Finding the biaxial strain in the (010) plane that gives Ga5As2P3 (C2) a chosen minimum direct gap

For Ga5As2P3 (C2), I searched for the biaxial strain in the (010) plane that gives a minimum direct gap of 1.881 eV within 0.008 eV, using calculations with r2SCAN in VASP. My calculations are limited to the settings -3, -2, -1 and 0 %.

For a starting point I chose 0 %. This gave 1.768 eV. Since I had started at one end of the range and the result was too low, I could only move in one direction. I chose -1 % next, and it gave 1.825 eV. A straight line through the last two runs reaches the target at about -2.0 %. The nearest setting I could use was -2 %, and it gave 1.878 eV. That is close enough to the target of 1.881 eV, and the search ended after three runs.